Crystals of four elements screened by effective hole mass

RPBE calculations in GPAW, done one candidate at a time, are used to find which of 10 crystals of four elements has an effective hole mass within 0.02 mₑ of 0.75 mₑ.

The following table collects the minimum direct gap of the candidates, as obtained in earlier calculations.

```
candidate           minimum direct gap (eV)
Zn3TeSeS (P3m1)                        0.41
Al2InSbP2 (I-4m2)                      0.90
MgPbTeSe (P3m1)                        2.01
MgSnTeSe (P3m1)                        0.73
AlGa2As2P (Imm2)                       0.97
LaLuAl2O6 (Fm-3m)                      3.31
Al2InSbAs2 (I-4m2)                     0.52
LuYGaN3 (Imm2)                         1.29
LaScAl2O6 (Fm-3m)                      1.74
Al3GaSb2As2 (Fmm2)                     0.54
```

For crystals of four elements, earlier results suggest that the effective hole mass is mostly larger where the minimum direct gap is larger. We use this as a guide. The search begins with MgSnTeSe, for which the effective hole mass is 0.35 mₑ. Because the last result is too low, the next choice is LaScAl2O6, a crystal with a larger minimum direct gap (1.74 eV). It gives 0.74 mₑ. This matches the target of 0.75 mₑ within the tolerance, so this crystal is the one we were looking for, found after two runs.